Finding the biaxial strain in the (0001) plane that gives SiGe (P3m1) its desired band gap

Calculations with B3PW91, performed in PySCF 2.15.1, are used to locate the biaxial strain in the (0001) plane at which SiGe (P3m1) has a band gap of 1.091 eV, within 0.070 eV. Relaxation of the crystal structures preceded these calculations and was carried out with PBEsol. Calculations are available only at the following settings: 0, +1.2, +2.4 and +3.6 %.

A first calculation at 0 % yields 1.478 eV. Since the first run already used an extreme setting and its result came out too high, there was no choice about the direction of the next step. That step was +1.2 %, with a result of 1.473 eV. That moved in the right direction, though not sufficiently. Continuing to +3.6 % yields 0.919 eV. Drawing a straight line through the last two points places the target near +2.9 %. The run is made at +2.4 %, the nearest possible setting, and returns 1.247 eV. None of the available settings reproduces 1.091 eV within the tolerance. The two adjacent settings +2.4 % and +3.6 % give results on either side of it. The closest is +2.4 %, at 1.247 eV, while a straight line drawn between the two results crosses the target at approximately +3.0 %.